The aim here is to find the share of Zr replaced by Sn at which the density of Ba2SrZr3O9 (P-3m1) reaches 6.28 g/cm³, to within 0.05 g/cm³. This was done with calculations using MACE-MPA-0 in MACE 0.3.16. The calculations were limited to the settings 0, 33.3, 66.7 and 100 %. Any answer therefore refers to one of these values rather than to a point in between.

The search began with a run at 100 %, giving 6.63 g/cm³. The first run used the setting at one end of the available range, and the value it gave was too high. This meant that only the settings on one side of it were left to try, so the next run used 33.3 %, which gave 6.00 g/cm³. The last two runs, joined by a straight line, point to about 63 %. At 66.7 %, the closest setting to that, the value is 6.31 g/cm³. As this falls within the tolerance, no further runs were needed.